# Finding the strain along [010] under uniaxial stress that gives Zn6TeSe3S2 (Cm) a chosen density

The aim is to find the strain along [010] under uniaxial stress that gives Zn6TeSe3S2 (Cm) a density of 5.13 g/cm³, to within 0.01 g/cm³. Runs with PBEsol in VASP settle the question. Runs are available only at the following settings: -3.6, -2.4, -1.2 and 0 %.

The first run, at −2.4 %, gives 5.19 g/cm³.

So far the result is too high. It is known that stretching a crystal usually lowers its density, which points the search toward −1.2 %. That run gives 5.16 g/cm³.

A linear estimate from the last two runs points to about 0.0 %. The run is made at 0 %, the nearest available setting, and yields 5.13 g/cm³.

That is within the tolerance of the target, so the search ends after three runs in total.